Here I try to find, out of 13 crystals of space group P-3m1, one whose maximum zone-centre phonon frequency without LO shift is 157 cm⁻¹ within 20 cm⁻¹. Each candidate is calculated separately with PET-OMat-S in UPET.

The mean atomic mass of each candidate is already known and is listed below.

```
candidate  mean atomic mass (u)
Ta4V6GaSi                 93.94
Sn2PbTe3                 137.90
Zr2InS3                   65.57
AgAuSn2                  135.56
TlIr2Ge2                 146.82
Hf2InS3                   94.66
ZrTi2WN4                  53.35
Ta2NbN3                   82.80
Ti4Cr2CN                  40.18
TiAlWC                    67.67
Mg2CdN2                   37.81
CrPtTe2                  125.57
LaMg2Ge2                  66.56
```

My choice was guided by earlier results for crystals of space group P-3m1. In these, a higher mean atomic mass mostly comes with a lower maximum zone-centre phonon frequency without LO shift.

My first calculation is for Sn2PbTe3 and gives 128 cm⁻¹. That is too low, so I take a crystal with a lower mean atomic mass next: AgAuSn2, with 135.56 u. It gives 170 cm⁻¹. So this crystal is the one I was looking for, found after two runs.